### Adjusting pressure to reach a set volume per atom in H4C9N2O (C2/m)

The aim was to find the pressure at which the volume per atom of H4C9N2O (C2/m) reached 9.147 Å³, within 0.040 Å³. Calculations with rVV10 in the unnamed code were used to answer this. The set of settings at which runs could be made was restricted to 0, 0.5, 1, 1.5 and 2 GPa.

The search began at 0 GPa, which gave 9.592 Å³.

The run left the value too high. As pressure lowers the volume per atom, the setting was moved to 0.5 GPa, and the result was 9.346 Å³.

From the last two runs, a linear estimate placed the target near 0.90 GPa. The nearest available setting, 1 GPa, gave 9.148 Å³.

With the result within the tolerance around the target of 9.147 Å³, the search was complete after three runs.